Calculations at the PBEsol level in GPAW were used to locate the biaxial strain in the (111) plane at which BP (zinc blende) attains a minimum direct gap of 2.48 eV, to within 0.04 eV. Runs can be carried out only at -4.5, -3, -1.5 and 0 %, with no intermediate settings.

At 0 %, the initial run returns 3.38 eV. With the first run placed at one end of the range of settings and its result too high, all remaining candidates lie on a single side. Among them, -3 % comes next, and it gives 2.84 eV. A straight line through the last two runs reaches the target at about -5.0 %. The nearest available setting is -4.5 %, which gives 2.50 eV. This agrees with the target of 2.48 eV within the tolerance, and the search therefore ends here.